We seek the biaxial strain in the (11-20) plane at which Mg2Zn3CdSe6 (P3m1) attains a mean nearest-neighbour distance of 2.486 Å to within 0.001 Å, determining it through CHGNet 0.3.0+D3(BJ) calculations in the chgnet package. Calculations are available only at -1, -0.5, 0, +0.5 and +1 %, so the answer has to be drawn from these settings.

Starting at +0.5 %, one obtains 2.490 Å. The result so far was too high, and since stretching a crystal usually moves its atoms apart, the next run used -0.5 %, which gave 2.482 Å. Drawing a straight line through the last two points suggests roughly 0.00 %, so the run is made at the nearest setting, 0 %, which yields 2.486 Å. This meets the target: at 0 % the result is 2.486 Å, reached after three runs.